Calculations with G0W0@LDA in ABINIT serve to determine the pressure at which AlBN2 (P-6m2) reaches a minimum direct gap of 3.68 eV, within 0.03 eV. rVV10 was used beforehand to relax the crystal structures. The accessible settings are limited to 0, 2, 4 and 6 GPa, and no intermediate values can be run.

The first run, at 0 GPa, gives 3.92 eV. With the first run at the end of the available range and its result too high, all remaining candidates lie on one side. 2 GPa is tried next and gives 3.66 eV. That result lies within the tolerance, so the search stops here after two runs. Between the runs, interpolation puts the point of exactly 3.68 eV at about 1.85 GPa.